Using GFN1-xTB in tblite, we calculate the mean nearest-neighbour distance of 13 crystals with the rock-salt structure one by one until a value of 2.76 Å, within 0.04 Å, is found. For each candidate, the mean atomic mass is available in advance, as listed below.

```
candidate  mean atomic mass (u)
AlP                        29.0
AgBr                       93.9
PtSe                      137.0
AgI                       117.4
BN                         12.4
TiC                        29.9
GeC                        42.3
AgCl                       71.7
VN                         32.5
BAs                        42.9
TiN                        30.9
BeSe                       44.0
VC                         31.5
```

Earlier results for crystals with the rock-salt structure show that those with a higher mean atomic mass mostly have a larger mean nearest-neighbour distance. This guides the choice of candidates. As the first candidate, BAs has a mean nearest-neighbour distance of 2.26 Å. To raise the result, we select AgBr, with a higher mean atomic mass of 93.9 u. Its value is 2.93 Å. Linear estimation from the last two results points to a mean atomic mass of about 81.0 u. We take AgCl, whose mean atomic mass of 71.7 u is the closest available, and obtain 2.79 Å. It is the crystal that was looked for, and the search ends here.